Films that contain zinc screened for a target surface energy

We search 13 films that contain zinc for a surface energy of 1.0 J/m², within 0.1 J/m². Each candidate needs its own calculation. These use HSE06 in the unnamed plane-wave code. Earlier calculations give the mean nearest-neighbour distance of every candidate. These values are listed below.

```json
[
  {"candidate": "ZnGaAgSe3(010)", "crystal structure": "Cm", "film": "6.0 Å", "mean nearest-neighbour distance (Å)": 2.42},
  {"candidate": "Zn4CdTeSe4(010)", "crystal structure": "Imm2", "film": "4.1 Å", "mean nearest-neighbour distance (Å)": 2.43},
  {"candidate": "ZnInAsSe(11-20)", "crystal structure": "R3m", "film": "4.2 Å", "mean nearest-neighbour distance (Å)": 2.45},
  {"candidate": "ZnAl4As4Se(11-20)", "crystal structure": "R3m", "film": "6.0 Å", "mean nearest-neighbour distance (Å)": 2.42},
  {"candidate": "Mg2ZnCd2S5(100)", "crystal structure": "Imm2", "film": "4.0 Å", "mean nearest-neighbour distance (Å)": 2.35},
  {"candidate": "ZnAlPS(11-20)", "crystal structure": "R3m", "film": "9.6 Å", "mean nearest-neighbour distance (Å)": 2.30},
  {"candidate": "Mg2Zn2HgSe5(100)", "crystal structure": "I-4m2", "film": "8.3 Å", "mean nearest-neighbour distance (Å)": 2.48},
  {"candidate": "MgZn2P2(11-20)", "crystal structure": "P-3m1", "film": "3.9 Å", "mean nearest-neighbour distance (Å)": 2.40},
  {"candidate": "ZnHgSe2(100)", "crystal structure": "Pna2_1", "film": "3.6 Å", "mean nearest-neighbour distance (Å)": 2.45},
  {"candidate": "ZnInAsTe(11-20)", "crystal structure": "R3m", "film": "10.7 Å", "mean nearest-neighbour distance (Å)": 2.54},
  {"candidate": "Mg2ZnSe2S(100)", "crystal structure": "Cmc2_1", "film": "18.5 Å", "mean nearest-neighbour distance (Å)": 2.43},
  {"candidate": "Zn2Cd3Te3S2(11-20)", "crystal structure": "R3m", "film": "4.3 Å", "mean nearest-neighbour distance (Å)": 2.50},
  {"candidate": "ZnGeO3(100)", "crystal structure": "Pnma", "film": "10.1 Å", "mean nearest-neighbour distance (Å)": 1.87}
]
```

Earlier data on films that contain zinc help here. In these, the surface energy is mostly lower where the mean nearest-neighbour distance is larger. This tells us which candidate to try.

We begin with ZnHgSe2(100), which gives 0.2 J/m². Too low. We move to a smaller mean nearest-neighbour distance and choose ZnGeO3(100) (1.87 Å). The result is 1.0 J/m². This is the crystal we were looking for. The search stops here.